Tuning the lattice parameter a of Al2O3 (C2/m) by share of Al replaced by Ga

I want the share of Al replaced by Ga at which the lattice parameter a of Al2O3 (C2/m) reaches 11.92 Å, within 0.02 Å. I calculate it with PBEsol in VASP. The available settings are 0, 25, 50, 75 and 100 %, and nothing in between.

I start at 75 %. It gives 12.15 Å. The value is too high, and one run gives no direction. Second run at 50 %: 12.02 Å. A linear estimate gives about 31 %. I take 25 %, the nearest setting, and get 11.92 Å. This is within tolerance: 11.92 Å at 25 %, after three runs.